Which of 9 crystals that contain selenium has a formation energy of -0.6139 eV/atom, within 0.0300 eV/atom? I calculate the formation energy candidate by candidate with LDA in GPAW 26.7.0. The mean atomic mass is already known for each candidate:

| candidate | mean atomic mass (u) |
|---|---|
| In4GeSb2Se (I-42m) | 106.80 |
| GePbSe3 (Cm) | 103.35 |
| VCu3Se3S (R3m) | 63.82 |
| RbLiSe (P4/nmm) | 57.13 |
| Zn2InAgSe4 (Pm) | 83.67 |
| K2Pb2Se5 (C2/c) | 98.61 |
| Mg4PbSe5 (Imm2) | 69.93 |
| Zn3CdSe4 (Cm) | 78.05 |
| Cd4Se3S (Pmm2) | 89.83 |

Earlier results for crystals that contain selenium show that those with a higher mean atomic mass mostly have a higher formation energy. I use this to guide the choice of the next candidate.

For the first candidate, RbLiSe, the result is -1.2519 eV/atom.

The value is below the target. I move to Cd4Se3S, whose mean atomic mass is higher (89.83 u), and obtain -0.5756 eV/atom.

From a straight line through the previous two points, I expect the target at a mean atomic mass of roughly 87.98 u. I calculate Zn2InAgSe4 (83.67 u), the nearest one left, and obtain -0.4658 eV/atom.

For Zn2InAgSe4, the value went the wrong way, contrary to the rule of thumb, so the mean atomic mass does not decide everything. I go on. Since the result exceeds the target, I choose Zn3CdSe4, with a lower mean atomic mass of 78.05 u. It yields -0.6191 eV/atom.

That matches the target of -0.6139 eV/atom within the tolerance, and I stop after four runs.